# Finding the pressure that gives K (bcc) its wanted density

At which pressure does the density of K (bcc) reach 1.05 g/cm³, within 0.03 g/cm³? Calculations with PET-MAD-S 1.6 in UPET 0.3.1 answer this. The available runs use 0, 1, 2, 3 and 4 GPa, and nothing lies in between.

At 0 GPa, the first calculation yields 0.86 g/cm³. So far the value is too low. We know that pressure raises the density. This points to 1 GPa as the next setting, and it yields 1.07 g/cm³. That is close enough to the target of 1.05 g/cm³, and the search ends here.